Task: among 11 crystals that contain zirconium, identify one whose density of states near the Fermi level is 0.714 states/eV per atom to within 0.020 states/eV per atom. The density of states near the Fermi level is obtained with PBEsol calculations in Elk 10.4.9, one crystal at a time. The crystal structures had previously been relaxed with PBE. For every candidate the mean atomic mass is known in advance:

```
candidate   structure  mean atomic mass (u)
ZrWS2            Pmm2                  84.8
ZrNb2N3        I4/mmm                  53.2
ZrB2           P6/mmm                  37.6
ZrVN2           P-6m2                  42.5
ZrTiN2          P-6m2                  41.8
ZrMoN2           Pnnm                  53.8
ZrVW             Imma                 108.7
ZrSi             Cmmm                  59.7
ZrNbC2         P4/mmm                  52.0
ZrRuSi2        P4/mmm                  62.1
Zr3Al      Cu3Au type                  75.2
```

For crystals that contain zirconium, earlier results show the density of states near the Fermi level is mostly higher where the mean atomic mass is higher. That points the way.

Starting with ZrNbC2, the calculated density of states near the Fermi level is 0.318 states/eV per atom. Since the value falls short of the target, we choose a higher mean atomic mass: Zr3Al (75.2 u), which gives 0.727 states/eV per atom. This crystal therefore meets the requirement, which ends the search.